The question is at which share of In replaced by Ga the lattice parameter a of ScInN2 (P3m1) reaches 3.51 Å, within 0.01 Å. I answered it with PBE calculations in the unnamed plane-wave code. We can only run the calculations at 0, 33.3, 66.7 and 100 %.

I started at 0 %, which gives 3.56 Å. With the first run at the limit of the range giving a value that was too high, every remaining setting lies on one side of it. Next in line was 33.3 %, which gave 3.51 Å. This lies within the tolerance of the target, which ends the search.